Calculations with PBEsol in VASP 6.6.1 were made to find at which share of O replaced by S the volume per atom of NbBO4 (I4_1/amd) would come to 16.14 Å³, with a tolerance of 0.30 Å³. No settings other than 0, 12.5, 87.5 and 100 % could be used for the runs.

The value obtained in the first run, at 12.5 %, was 10.00 Å³.

The value was too low. Since one run alone did not indicate the direction, a second one followed at 87.5 %, giving 16.19 Å³.

This result met the target of 16.14 Å³ within the tolerance, which ended the search after two runs.

Exactly 16.14 Å³ would have required a setting of about 86.9 %, as interpolated between the runs.